Among 9 films with (100) faces, I look for one with a density of states near the Fermi level of 0.59 states/eV per atom, within 0.02 states/eV per atom, calculating one candidate at a time with LDA in the unnamed code.

We already have the mean nearest-neighbour distance for every candidate from earlier calculations. They are:

<table>
<tr><th>candidate</th><th>crystal structure</th><th>film</th><th>mean nearest-neighbour distance (Å)</th></tr>
<tr><td>SrLaCuO4(100)</td><td>I4mm</td><td>9.5 Å</td><td>2.066</td></tr>
<tr><td>TiAg(100)</td><td>P4/nmm</td><td>7.1 Å</td><td>2.696</td></tr>
<tr><td>Li2FeNiO4(100)</td><td>I-4m2</td><td>3.9 Å</td><td>1.859</td></tr>
<tr><td>Ni4PdSi2Ge(100)</td><td>–</td><td>9 Å, Pd at the surface</td><td>2.277</td></tr>
<tr><td>WMoSi4(100)</td><td>Cmmm</td><td>4.5 Å</td><td>2.505</td></tr>
<tr><td>Ni4Si2GeSn(100)</td><td>–</td><td>9 Å, Sn at the surface</td><td>2.311</td></tr>
<tr><td>Ti2Ta3NbSi6(100)</td><td>–</td><td>10 Å, Nb at the surface</td><td>2.540</td></tr>
<tr><td>Al6CuIrMo(100)</td><td>I4mm</td><td>4.0 Å</td><td>2.428</td></tr>
<tr><td>Ir5Ru(100)</td><td>C2/m</td><td>4.4 Å</td><td>2.591</td></tr>
</table>

The choice follows a trend from earlier results for films with (100) faces: a larger mean nearest-neighbour distance mostly comes with a higher density of states near the Fermi level. First comes Li2FeNiO4(100). Its density of states near the Fermi level is 0.43 states/eV per atom. Since the result lies below the target, I pick SrLaCuO4(100), whose mean nearest-neighbour distance is larger at 2.066 Å. It gives 0.35 states/eV per atom. SrLaCuO4(100) goes the wrong way, contrary to the rule of thumb. The mean nearest-neighbour distance alone does not decide the result. Since the result lies below the target, I pick Ni4PdSi2Ge(100), whose mean nearest-neighbour distance is larger at 2.277 Å. It gives 0.49 states/eV per atom. Going by a straight line through the last two results, the target lies near a mean nearest-neighbour distance of 2.428 Å. The closest remaining candidate is Al6CuIrMo(100), at 2.428 Å, which gives 0.60 states/eV per atom. With 0.60 states/eV per atom, Al6CuIrMo(100) meets the target. That takes four runs.